The question is at which biaxial strain in the (0001) plane the band gap of Se (P3_121) reaches 0.55 eV, within 0.02 eV. Calculations with PBE+D3(BJ) in CP2K 2026.2 are used to answer it. The accessible settings are limited to 0, +1.5, +3 and +4.5 %.

Starting at 0 %, the calculation returns 0.42 eV. The opening run, at an outermost setting, returned a value below the target. All remaining candidates lie on one side of it. The search continues with +3 %, which gives 0.66 eV. A straight line through the last two runs reaches the target at about +1.6 %. The nearest available setting is +1.5 %, which gives 0.54 eV. This meets the target of 0.55 eV within the tolerance. Three runs were needed in total.